This search asks which of 12 crystals of two elements reaches a Debye temperature of 373 K, within 20 K. We use PET-OMAD-S in UPET and calculate one candidate at a time. Here are the candidates with their mean atomic mass, which is known in advance.

| candidate | structure | mean atomic mass (u) |
|---|---|---|
| TlPd3 | I4/mmm | 130.9 |
| Si3C | P-3m1 | 24.1 |
| YTe | WC type | 108.3 |
| Ta2Si | I4/mcm | 130.0 |
| TiCu | Pnma | 55.7 |
| NbRh | P4/mmm | 97.9 |
| BeSe | zinc blende | 44.0 |
| Ge5C3 | P-43m | 49.9 |
| LiHg | CsCl type | 103.8 |
| In4Au | Ccce | 131.2 |
| RbBr | rock salt | 82.7 |
| TaNi3 | I4/mmm | 89.3 |

To choose among the candidates, we relied on a trend seen in earlier results for crystals of two elements: a higher mean atomic mass mostly goes with a lower Debye temperature. We start with Si3C. Its Debye temperature is 587 K. This is too high, so we next take a crystal with a higher mean atomic mass: TaNi3, whose mean atomic mass is 89.3 u. It gives 426 K. A straight line through the last two results puts the target at a mean atomic mass of about 110.8 u. Of the candidates left, YTe comes nearest, with 108.3 u, and it gives 277 K. A linear estimate from the last two results points to a mean atomic mass of roughly 96.1 u. Among the crystals not yet calculated, NbRh is nearest at 97.9 u, and we obtain 359 K. This crystal fulfils the target of 373 K. It is the one we were looking for, found after four runs.